## Search over biaxial strain in the (001) plane for a target band gap of Mg2ZnCl6 (C2/m)

The target was a band gap of 4.73 eV, within 0.02 eV, for Mg2ZnCl6 (C2/m), to be reached by choosing the biaxial strain in the (001) plane. The calculations were done with PBE+D3(BJ) in VASP. The settings open to the runs were limited to -2, -1, 0, +1 and +2 %.

The first run, at 0 %, gave 4.65 eV.

The value was below the target. With only one run the direction was unknown, so a second run followed at -1 %, giving 4.72 eV. The result matched the target of 4.73 eV within the tolerance, and no further runs were made.